## Searching among films with (0001) faces for a chosen electron affinity

Which of 13 films with (0001) faces has an electron affinity of 2.23 eV, within 0.06 eV? Calculations with LDA in SIESTA, one candidate at a time, can find out. The atoms sit where a prior relaxation with PBEsol placed them. As a starting point, here is the band gap of each candidate from earlier calculations.

\begin{tabular}{lrrr}
\hline
candidate & crystal structure & film & band gap (eV) \\
\hline
TiZnO3(0001) & R-3 & 18.4 Å & 3.1 \\
MgGeO3(0001) & R-3 & 13.8 Å & 3.8 \\
Si7S2O12(0001) & – & 13 Å, S at the surface & 2.8 \\
Si3N4(0001) & P6\_3/m & 7.3 Å & 1.8 \\
Ga2O3(0001) & R-3c & 9.0 Å & 2.8 \\
Ge3N4(0001) & – & 8 Å, N at the surface & 0.7 \\
GaInO3(0001) & R-3 & 14.1 Å & 1.8 \\
Ge15As2N18(0001) & – & 8 Å, As at the surface & 0.8 \\
Ge15P2N18(0001) & – & 8 Å, P at the surface & 0.9 \\
Ge15Sb2N18(0001) & – & 8 Å, Sb at the surface & 0.7 \\
InCu3O2(0001) & R-3m & 6.5 Å & 0.9 \\
ScInO3(0001) & R-3 & 9.6 Å & 3.0 \\
SiO2(0001) & P3\_121 & 9.1 Å & 3.7 \\
\hline
\end{tabular}

Guided by earlier results for films with (0001) faces, the search relies on the finding that those with a larger band gap mostly show a smaller electron affinity.

The first candidate is Ga2O3(0001), and its electron affinity comes out as 4.40 eV. Since the value is above the target, MgGeO3(0001) follows, its band gap of 3.8 eV being larger. It returns 2.21 eV. That matches the target of 2.23 eV, so this crystal is the one sought.